For Fe2Co3Ni3 (P4mm), the biaxial strain in the (110) plane is varied until the calculated density of states near the Fermi level equals 0.922 states/eV per atom within 0.005 states/eV per atom. All runs use PBEsol in VASP 6.6.1. Calculations are available only at the settings 0, +1.5, +3 and +4.5 %.

A first calculation at 0 % gives a value of 0.811 states/eV per atom. The result of the first run, made at an end of the range, is too low. Only settings on one side are left, and +3 % comes next, giving 0.867 states/eV per atom. Since the previous step was in the right direction but too short, the search goes further, to +4.5 %, where the result is 0.920 states/eV per atom. This meets the target of 0.922 states/eV per atom within the tolerance, and the search concludes after three runs.